**Search among crystals with the half-Heusler structure for a specified volume per atom**

A volume per atom of 25.4 Å³, within 0.3 Å³, was sought among 13 crystals with the half-Heusler structure by calculating one candidate at a time with r2SCAN in the unnamed plane-wave code.

Known values of mean atomic mass for the candidates are given in the table.

```
candidate,mean atomic mass (u)
MgNiSb,68
PtSiGe,99
DyPtBi,189
ZrPtSi,105
CuGeAs,70
ZrNiSn,90
YNiBi,119
ZrPtSn,135
LiAuSb,109
YPtSb,135
ZrPdSn,105
TiPdSi,61
MnRhSb,93
```

The selection was guided by earlier results for crystals with the half-Heusler structure, in which a higher mean atomic mass is mostly accompanied by a larger volume per atom.

1. The calculation for MgNiSb, taken first, gave 18.3 Å³.
2. Too low a result led to the choice of a crystal with a higher mean atomic mass, namely ZrPtSn (135 u), which yielded 21.6 Å³.
3. As the value fell short of the target, DyPtBi, whose mean atomic mass is higher at 189 u, was calculated next and gave 25.2 Å³.

With this, the sought crystal was found after three runs in total.